# ScGaO3 (R32): adjusting the pressure to reach a given lattice parameter c

Our question concerns ScGaO3 (R32): what pressure brings its lattice parameter c to 13.86 Å, give or take 0.02 Å? To find out, we run PBE calculations in VASP 6.6.1. For this task, the runs have been set up at 0, 4, 8 and 16 GPa and at no other settings.

Our first run is at 0 GPa, and it comes out at 14.11 Å. Since the value is too high and pressure usually shortens the lattice parameters, there is no need to test settings on the other side. The next run, at 4 GPa, produces 13.99 Å. The linear estimate based on the last two runs is about 8.3 GPa. Since 8 GPa is the nearest setting we have, we run there and find 13.87 Å. This result is within the tolerance, which completes the search.